At which biaxial strain in the (001) plane does the volume per atom of PdPt3Si2Ge2 (Pm) come to 15.9 Å³, within 0.1 Å³? We answer this with PBEsol calculations in Quantum ESPRESSO. The settings we can compute are limited to 0, +1, +2 and +3 %.

To begin with, we calculate at +1 % and get 15.6 Å³.

So far the result is too low. We know that stretching a crystal usually gives it more volume, and that points the search toward +2 %. The run with +2 % gave 15.7 Å³.

The direction was right, the distance too short. A run further along at +3 % gives 15.9 Å³.

That is within the tolerance, so the search stops here.